We searched for the pressure that brought the mean nearest-neighbour distance of MgSnO2 (P4mm) to 2.047 Å, within 0.001 Å, using PBE+D3(BJ) calculations in Quantum ESPRESSO. Runs were limited to 0, 2, 4 and 6 GPa, and the answer was sought among these settings only.

We started at 0 GPa, which gave 2.057 Å. The next setting followed from physics: pressure usually brings the atoms closer together. As the value was too high, we ran 2 GPa, which gave 2.049 Å. The change was in the right direction but too small, so we went on to 4 GPa and obtained 2.044 Å. The results for 2 GPa and 4 GPa lay on opposite sides of 2.047 Å, and these two settings are next to each other in the list, so no further setting was left to try. Neither result was within the tolerance. The closest was 2 GPa, giving 2.049 Å, and a straight-line estimate between them came to about 2.8 GPa.